## Finding a target electron affinity within films that contain phosphorus

The task is to find, among 11 films that contain phosphorus, a crystal whose electron affinity is 3.684 eV, within 0.070 eV. Each candidate is calculated in turn with HSE06+D3(BJ) as implemented in VASP. The crystal structures had been relaxed with PBEsol before these calculations.

As a starting point, the table below gives the band gap of each candidate, taken from earlier calculations.

| candidate | crystal structure | film | band gap (eV) |
|---|---|---|---|
| Al5Sb2P3(100) | I-4m2 | 4.1 Å | 1.925 |
| GaInAsP(11-20) | P3m1 | 8.1 Å | 2.115 |
| AlB3As2P2(010) | Cm | 6.8 Å | 1.046 |
| AlTlAsP(11-20) | P3m1 | 4.1 Å | 2.362 |
| AlGaPN(11-20) | P3m1 | 3.5 Å | 3.551 |
| Na3AlP2(001) | Ibam | 6.7 Å | 1.620 |
| Al2PN(11-20) | P3m1 | 6.9 Å | 2.403 |
| AgP2(100) | P2_1/c | 11.3 Å | 1.761 |
| AlGaSbP(11-20) | P3m1 | 6.1 Å | 1.033 |
| Al5As4P(100) | Imm2 | 4.0 Å | 2.702 |
| In3SbP2(100) | I-4m2 | 8.6 Å | 1.412 |

The choice of the next candidate follows a tendency seen in earlier results for films that contain phosphorus, where a larger band gap mostly goes with a smaller electron affinity.

A first calculation for AlB3As2P2(010) yields 4.556 eV. The result lies above the target. Moving to a larger band gap, we calculate GaInAsP(11-20) (band gap 2.115 eV) and find 3.476 eV. A linear estimate from the last two results places the target near a band gap of 1.909 eV. The closest remaining candidate is Al5Sb2P3(100) (1.925 eV), which yields 3.487 eV. Since the result is too low, the next candidate should have a smaller band gap. We choose Na3AlP2(001), with 1.620 eV, and obtain 2.825 eV. With Na3AlP2(001), the value moves away from the target rather than toward it, showing that the band gap is not the only factor. The search goes on. Since the result is too low, the next candidate should have a smaller band gap. We choose In3SbP2(100), with 1.412 eV, and obtain 3.668 eV. In3SbP2(100) meets the target with 3.668 eV, after five runs.